The task is to find the pressure that brings the change in volume per atom of Nb2SiC (Pmmn) to -5.7 %, within 0.3 %. Each run is a calculation with PET-OMAD-S in UPET. Only the settings 4, 8, 12 and 16 GPa can be computed. Values between them are not available.

We begin at 4 GPa. The result is -2.1 %. The value from the first run is too high. That run used the outermost setting, so nothing lies further in that direction. We therefore turn to 8 GPa, and obtain -3.9 %.

A straight line through the last two runs reaches the target at about 12.0 GPa. The nearest available setting is 12 GPa. It gives -5.6 %. That value falls within the tolerance, and the search stops here.